Calculations with PET-OMAD-S in UPET were used to find the share of Sc replaced by Ti giving ScRu (CsCl type) a longitudinal speed of sound of 5.303 km/s, within 0.050 km/s. Only the settings 0, 25, 50, 75 and 100 % were available for the runs.

At 0 %, the first run gave 5.190 km/s.

With the first run already at the end of the available settings and its result too low, only one side was left to search. The run at 25 % followed and gave 5.417 km/s.

The search stopped here with no setting inside the tolerance. The target, 5.303 km/s, lay between the results of the adjacent settings 0 % and 25 %, and neither was within the tolerance. Of the two, 0 % was closer, with 5.190 km/s. A straight line between the results met the target at about 12 %.